### Searching crystals of space group P-43m for a wanted maximum zone-centre phonon frequency without LO shift

Here we search 10 crystals of space group P-43m for a maximum zone-centre phonon frequency without LO shift of 167.74 cm⁻¹. The tolerance is 20.00 cm⁻¹. We calculate one candidate after the other with LDA in CP2K.

First, the volume per atom of every candidate. Earlier calculations give these values:

| candidate | volume per atom (Å³) |
|---|---|
| In4AsN3 | 17.89 |
| Al4P3N | 16.97 |
| B4P3N | 9.83 |
| ScIn3N4 | 14.90 |
| B4AsN3 | 7.47 |
| Al4AsN3 | 12.67 |
| Al4As3P | 21.71 |
| Cd4TeS3 | 26.48 |
| Ga4AsN3 | 13.59 |
| ZnHg3Te4 | 32.15 |

Earlier results give us a rule of thumb for crystals of space group P-43m. When the volume per atom is larger, the maximum zone-centre phonon frequency without LO shift is mostly lower. This guides which candidate we try.

First up is Ga4AsN3, with a maximum zone-centre phonon frequency without LO shift of 536.17 cm⁻¹. Too high. The next candidate should have a larger volume per atom. We choose Al4As3P, whose volume per atom is 21.71 Å³, and get 403.21 cm⁻¹. That is too high. So next we pick a crystal with a larger volume per atom: Cd4TeS3, at 26.48 Å³. It gives 272.39 cm⁻¹. Using a straight line through the last two results, we aim for a volume per atom near 30.30 Å³. The best match left is ZnHg3Te4, at 32.15 Å³. It gives 173.99 cm⁻¹. That is close enough to 167.74 cm⁻¹. This crystal is the one we wanted.